### Crystals that contain aluminium: picking a crystal with the desired bulk modulus

The task is to find, among 10 crystals that contain aluminium, one whose bulk modulus is 127.8 GPa within 6.0 GPa. The bulk modulus comes from PBEsol calculations in VASP, run for one candidate at a time. Earlier calculations already provide the formation energy of all candidates:

| candidate | structure | formation energy (eV/atom) |
|---|---|---|
| Al3NiPt | P3m1 | -0.802 |
| Al2B2SbAs3 | Cm | 0.060 |
| Al4Sb3As | P3m1 | -0.157 |
| LiAlTe2 | I-42d | -0.664 |
| AlAg2Pd | F-43m | -0.299 |
| Ti2Al5Mo | P4/mmm | -0.331 |
| Al3AsP2 | Cc | -0.525 |
| ScAlIn2N4 | P2/m | -0.680 |
| Al8Pt5Ru3 | Pm-3m | -0.900 |
| MgAl4 | P-1 | 0.011 |

For crystals that contain aluminium, earlier results link a higher formation energy to a lower bulk modulus in most cases. This is used to pick the next candidate.

The first candidate is ScAlIn2N4, with a bulk modulus of 203.0 GPa. The result is above the target, so I moved to a crystal with a higher formation energy, namely Ti2Al5Mo at -0.331 eV/atom. It gives 129.1 GPa. This is close enough to 127.8 GPa, and the search ends here after two runs.